# Finding the strain along [110] under uniaxial stress that gives AlP (zinc blende) the band gap we want

At which strain along [110] under uniaxial stress does AlP (zinc blende) reach a band gap of 1.552 eV, within 0.010 eV? We answer that by running PBE calculations in Quantum ESPRESSO 7.5. Keep in mind that the choices are 0, +1.2, +2.4 and +3.6 %. We can't do a run at any other setting.

We start at 0 % and get 1.626 eV. Too high on the first try, and that was at the end of the range, so there is nothing further in that direction. We go to +1.2 %, which comes out at 1.554 eV. This result meets the target within the tolerance, and with two runs made, we're finished.